Using VASP 6.6.1 with PBEsol, we calculate the volume per atom of 14 crystals that contain sulfur, one at a time, looking for a value of 29.743 Å³ within 0.600 Å³.

The table below lists the mean atomic mass of each candidate, which is already known.

```
candidate,structure,mean atomic mass (u)
MgInS2I,P2/m,66
ZnIn2SeS3,Cm,67
Pb6Te3SeS2,Pmmm,147
ScPb2SbS6,Fm-3m,77
K3NaAg8S6,Cm,66
Sr2Sb2S3O2,C2/m,61
K6SeS2,I4/mmm,42
Zr2HfTiS8,Pmm2,55
ZnNiS4,P2_1/c,42
Cs2PtS2,Immm,105
VAgS2,R3m,56
CaWS4,I4_1/a,59
Ga4Ge2SeS,I-4,67
CoCuSO,Cm,43
```

To guide the choice, we rely on earlier results for crystals that contain sulfur: where the mean atomic mass is higher, the volume per atom is mostly larger as well. Our first candidate, CaWS4, gives 23.357 Å³. The result is below the target, so we move to a crystal with a higher mean atomic mass. We choose ScPb2SbS6 (77 u), which gives 23.365 Å³. Since the value is too low, we try Cs2PtS2, whose mean atomic mass is higher at 105 u. The result is 27.960 Å³. This is too low, so the next candidate should have a higher mean atomic mass: Pb6Te3SeS2, with 147 u. It gives 30.078 Å³. This crystal meets the requirement, so no further candidates need to be checked.